Which of 11 crystals that contain lutetium has a mean nearest-neighbour distance of 2.080 Å, within 0.050 Å? We calculate the mean nearest-neighbour distance with r2SCAN in GPAW 26.7.0, one candidate at a time.

The table below lists the mean atomic mass of each candidate, which is already known.

```
candidate,structure,mean atomic mass (u)
LuVSe4,I4_1/amd,90.30
Lu2ScInN4,I-4m2,70.72
LuNi5,P6/mmm,78.07
LuHg,CsCl type,187.78
Lu3AlC,Pm-3m,112.78
NaLuCo4O8,F-43m,40.12
LiLuRhSb,F-43m,101.64
Lu2MgC2,P-3m1,79.65
LuBi,rock salt,191.97
LuZn,CsCl type,120.17
LaLuB12,Fm-3m,31.69
```

We pick candidates with one trend in mind. In earlier results for crystals that contain lutetium, a higher mean atomic mass mostly came with a larger mean nearest-neighbour distance. We start with Lu2MgC2. Its mean nearest-neighbour distance is 2.442 Å. Too high. Next is NaLuCo4O8, whose mean atomic mass is lower, at 40.12 u. Its result is 1.948 Å. We need a higher result, which points to a higher mean atomic mass. Lu2ScInN4, with 70.72 u, gives 2.299 Å. This is where the search stops without a match. Going by the results so far and the rule we used to pick candidates, the crystal we want should have a mean atomic mass between 40.12 u and 70.72 u. None of the untried candidates falls in that window. The closest we got was NaLuCo4O8, with 1.948 Å.